# Biaxial strain in the (0001) plane needed for a given mean nearest-neighbour distance in Li6CS (P-6m2)

Runs with PBE in VASP 6.6.1 are used to find the biaxial strain in the (0001) plane at which Li6CS (P-6m2) reaches a mean nearest-neighbour distance of 2.1474 Å. A deviation of up to 0.0020 Å is accepted. Runs are possible only at -1.5, 0, +1.5 and +3 %.

A run at 0 % comes first. It gives 2.1606 Å.

The value so far is too high. We know that stretching a crystal usually moves its atoms apart. This points to -1.5 % as the next setting. It gives 2.1475 Å. The result lies within the tolerance. No further runs are needed.